This section searches 13 crystals that contain nickel for a Debye temperature of 434.9 K ± 7.0 K. Calculations use PET-OMat-S in UPET, one candidate at a time. Earlier calculations give the following volume per atom for each candidate.

```
candidate              volume per atom (Å³)
Co2Ni (Cm)                            10.78
Mn2NiPd (I4/mmm)                      13.75
NiPt6IrSi8 (Cm)                       14.82
MnNi6Pd (P4/mmm)                      11.64
Co10NiPd (P3m1)                       11.27
Mn3NiPdPt (Pmm2)                      14.16
Co3Ni2IrRu2 (Pmmm)                    12.11
HfNiPb (half-Heusler)                 19.88
Sc2Al3Ni (P-3m1)                      16.79
Ni2RuSi6 (I4/mmm)                     13.94
FeNi2Mo (P4/mmm)                      12.24
NiMoO4 (Cmcm)                         13.22
MnFe3Co2Ni6 (Pm)                      11.22
```

Earlier results for crystals that contain nickel show that those with a larger volume per atom mostly have a lower Debye temperature. This guides the choice of candidates. The first candidate is HfNiPb. Its Debye temperature is 282.0 K. Since the value is below the target, Mn3NiPdPt is chosen for its smaller volume per atom (14.16 Å³). Result: 280.5 K. For Mn3NiPdPt, the deviation from the target increased despite the trend in volume per atom. The rule of thumb does not hold in every case. Since the value is below the target, Co2Ni is chosen for its smaller volume per atom (10.78 Å³). Result: 487.6 K. A straight line through the last two results puts the target at a volume per atom of about 11.64 Å³. Of the candidates left, MnNi6Pd comes nearest, at 11.64 Å³, and it gives 439.2 K. This crystal is the one that was looked for.